Using MACE-MPA-0 in MACE 0.3.16, I searched 15 crystals of three elements for a maximum zone-centre phonon frequency without LO shift of 170.07 cm⁻¹, within 30.00 cm⁻¹, one calculation at a time. Earlier calculations already give the mean nearest-neighbour distance of each candidate, and I have collected them in the table below.

| candidate | structure | mean nearest-neighbour distance (Å) |
|---|---|---|
| CuAu2Pt3 | C2/m | 2.724 |
| Si5Ge6Pb | Cm | 2.436 |
| Mg3Zr2O7 | I4/mmm | 2.076 |
| ZrSi3O8 | P2/m | 1.827 |
| Ni8Pd3Pt | C2/m | 2.572 |
| BaIrGe | P4/nmm | 2.798 |
| VWC2 | P-3m1 | 2.150 |
| Zr2Hf3N5 | R-3m | 2.258 |
| Ni2PdPt | Pmmm | 2.628 |
| Hf2W3N5 | I4/mmm | 2.169 |
| FeNi2Pt | Cmmm | 2.604 |
| HfCo2Cu | P3m1 | 2.521 |
| V6AuSi | Pm-3 | 2.372 |
| TiVFe2 | P4/mmm | 2.507 |
| CuPS2 | R3m | 2.169 |

To pick the next candidate, I leaned on a pattern seen in earlier results for crystals of three elements: where the mean nearest-neighbour distance is larger, the maximum zone-centre phonon frequency without LO shift is mostly lower.

1. The first candidate is Si5Ge6Pb, and its maximum zone-centre phonon frequency without LO shift comes out as 319.04 cm⁻¹.
2. The result is above the target, so I picked FeNi2Pt, whose mean nearest-neighbour distance is larger at 2.604 Å. It gives 259.05 cm⁻¹.
3. The value is too high, so the next candidate has a larger mean nearest-neighbour distance: Ni2PdPt, at 2.628 Å, giving 220.43 cm⁻¹.
4. Since the value is too high, I chose CuAu2Pt3, with a mean nearest-neighbour distance of 2.724 Å, which is larger. The result is 185.85 cm⁻¹.

That meets the target of 170.07 cm⁻¹, so this crystal is the one.